**Tuning the lattice parameter a of AlGaIn2S6 (P-6m2) through the pressure**

To find the pressure at which AlGaIn2S6 (P-6m2) attains a lattice parameter a of 4.005 Å, within 0.002 Å, we performed a series of PBE calculations with GPAW. Since runs are possible only at 0, 0.5, 1 and 2 GPa, the answer is restricted to these values.

We began at 1 GPa, where the calculation yields 3.989 Å. It is known that pressure usually shortens the lattice parameters. As the current result was too low, this pointed to 0 GPa as the next setting, and the run there gave 4.006 Å. This value lies within the tolerance, so the search was complete after two runs.